The maximum zone-centre phonon frequency without LO shift of TiC (rock salt) is to reach 583.27 cm⁻¹, within 2.00 cm⁻¹, by choice of the pressure. Runs use LDA in CP2K. The available settings are limited to 0, 3, 6 and 9 GPa.

The first run, at 3 GPa, gives 563.99 cm⁻¹. Too low. With one run the direction is unknown, so a second run is made at 9 GPa: 583.67 cm⁻¹. The result is within the tolerance, and the search stops.